Finding the pressure that gives CuBr (Pa-3) a chosen mean nearest-neighbour distance

At which pressure does the mean nearest-neighbour distance of CuBr (Pa-3) reach 2.3818 Å? We allow a tolerance of 0.0030 Å and find the answer with PBEsol calculations in VASP. We cannot choose any setting we like here. The only ones we can run are 0, 2, 4 and 6 GPa.

We begin at 0 GPa. This first run gives 2.4302 Å. At this point the result is too high. Here a basic fact helps us: pressure usually brings the atoms closer together. Following it, we choose 2 GPa for the next run and obtain 2.4051 Å. A straight line through the last two runs reaches the target at about 3.9 GPa. The nearest setting available is 4 GPa, and it gives 2.3835 Å. Because this is within the tolerance, the search is finished after three runs.